Target density among crystals of space group Pm-3

We search 10 crystals of space group Pm-3 for a density of 12.07 g/cm³ within 0.20 g/cm³. The density of each candidate is calculated separately with PBEsol in SIESTA 5.4.2.

Below, each candidate is listed with its known mean atomic mass.

```
candidate	mean atomic mass (u)
Nb6AuPt	119
Cr6GaPb	74
V6GaPb	73
Ta6GaPb	170
Nb6CoCu	85
Mo6SiGe	85
SrCaPt6O8	89
Nb6AlSn	88
CaPt6PbO8	97
CaMgPt6O8	85
```

For crystals of space group Pm-3, earlier results link the mean atomic mass to the density. Those with a higher mean atomic mass mostly have a higher density. The search makes use of this trend.

1. Candidate 1 is V6GaPb. Its density is 8.37 g/cm³.
2. Too low a result calls for a higher mean atomic mass. The candidate CaPt6PbO8, at 97 u, gives 12.97 g/cm³.
3. A straight line through the last two results puts the target at a mean atomic mass of about 92 u. Of the remaining candidates, SrCaPt6O8 comes nearest, with 89 u. It gives 12.08 g/cm³.

The crystal therefore meets the target. No further candidates were examined.